For 9 films that contain gallium, the electron affinity is computed candidate by candidate with PBEsol in GPAW until one reaches 3.7 eV within 0.1 eV. The calculations used structures relaxed at the PBE level. Earlier calculations give the band gap of each candidate:

| candidate | crystal structure | film | band gap (eV) |
|---|---|---|---|
| AlGaInP3(010) | Imm2 | 4.0 Å | 1.66 |
| Ga3AsP2(110) | – | 12 Å, As at the surface | 1.02 |
| Al6Ga4Sb5As5(100) | – | 8 Å, Sb at the surface | 0.55 |
| GaInO3(0001) | R-3 | 14.3 Å | 1.54 |
| GaAlN2(11-20) | P3m1 | 6.3 Å | 2.20 |
| AlGaIn2P4(11-20) | P3m1 | 8.1 Å | 1.76 |
| Al2GaSb3(11-20) | P3m1 | 8.8 Å | 0.76 |
| GaInN2(100) | Pmn2_1 | 8.5 Å | 0.72 |
| AlGa2SbP2(100) | I-4m2 | 8.1 Å | 0.62 |

The selection is guided by earlier results for films that contain gallium: in these, the electron affinity mostly falls as the band gap rises. The first calculation, for AlGaInP3(010), yields 3.9 eV. The next candidate, AlGaIn2P4(11-20), has a larger band gap of 1.76 eV, chosen because the last result was too high. Its result is 3.7 eV. With this result, the crystal matching the target of 3.7 eV is found.